Using PET-OMat-S in UPET, we look for the thickness of a film with (110) faces that brings the surface energy of LiMgSb (half-Heusler) to 0.357 J/m², within 0.005 J/m². Runs are available at 6.7, 11.2, 15.6 and 20.1 Å and at no other setting, so the answer must be one of these.

We begin at 20.1 Å, which gives 0.338 J/m². Our first choice is the setting at one end of the range, and the result is too low. Only one side is left to search. We continue with 11.2 Å, which gives 0.355 J/m². With this value inside the tolerance, the search is complete after two runs.